At which strain along [010] under uniaxial stress does the volume per atom of Si2GeN4 (Pm) reach 11.82 Å³, within 0.01 Å³? I ran GFN1-xTB calculations in tblite 0.8.0 to find out. The settings we could run are 0, +0.5, +1 and +1.5 %. Nothing in between was computed.

Starting point +1.5 %, result 11.91 Å³. Stretching a crystal usually gives it more volume. Given that the value is too high, +1 % is the sensible next setting, and it gives 11.88 Å³.

The last two runs, joined by a straight line, hit the target at roughly 0.00 %. 0 % is the nearest setting I can use, and it gives 11.82 Å³. Close enough to the target of 11.82 Å³. Done after three runs.

A summary of each run follows, listed in the order it was done.

```
strain (%)  volume per atom (Å³)
1.5                        11.91
1                          11.88
0                          11.82
```